## Finding the biaxial strain in the (001) plane that gives Ni4B3 (C2/c) a chosen in-plane stress

Using PBE in CP2K, we search for the biaxial strain in the (001) plane at which the in-plane stress of Ni4B3 (C2/c) comes to 4.37 GPa, allowing a deviation of 0.80 GPa. We can run the calculation only at -2, -1, +1 and +2 %.

We begin at -2 % and obtain -9.31 GPa. The value so far is too low. Since more stretching needs more tensile stress, the next run moves to -1 %, which gives -4.43 GPa. Drawing a straight line through the last two results, we expect the target at about +0.8 %. The nearest setting we can use is +1 %, which yields 3.95 GPa. The result is close enough to the target of 4.37 GPa, so no further run is needed.